The question was which biaxial strain in the (001) plane gave ZrNbO4 (P-4m2) a density of 6.32 g/cm³, within 0.02 g/cm³. It was answered with calculations using PBEsol in Quantum ESPRESSO 7.5. Calculations could be carried out only at -2.4, -1.2, 0, +1.2 and +2.4 %.

Starting at 0 %, the calculated value was 6.43 g/cm³. Because stretching a crystal usually lowers its density, a result that was too high indicated which side to search next. The workflow ran +2.4 % and obtained 6.20 g/cm³. The last two runs, joined by a straight line, pointed to about +1.1 %. At +1.2 %, the closest available setting, the result was 6.31 g/cm³. This was within the tolerance of the target, and the search ended after three runs.